The goal is a mean nearest-neighbour distance of 1.95 Å, within 0.02 Å, found among 8 crystals of three elements. The mean nearest-neighbour distance of each candidate is calculated in turn with LDA in SIESTA. For guidance, here is the known mean atomic mass of each candidate.

\begin{tabular}{lr}
\hline
candidate & mean atomic mass (u) \\
\hline
Sr2ZrO4 (I4/mmm) & 47.21 \\
MgZn2O3 (Imm2) & 33.84 \\
ZrSn2S6 (C2/m) & 57.89 \\
Mg2Zn3O5 (R3m) & 32.47 \\
V2AlC (P6\_3/mmc) & 35.22 \\
NbW3S8 (P-6m2) & 75.08 \\
CoNi2Cu (P2/m) & 59.97 \\
Cd8Se5S3 (P2/m) & 86.89 \\
\hline
\end{tabular}

Among crystals of three elements, a higher mean atomic mass has mostly gone with a larger mean nearest-neighbour distance in earlier results. That guides the choice here. The search opens with Sr2ZrO4, whose mean nearest-neighbour distance is 2.14 Å. The result is too high. We move to MgZn2O3, whose mean atomic mass is lower at 33.84 u, and get 1.95 Å. This is the one. No further candidates are needed.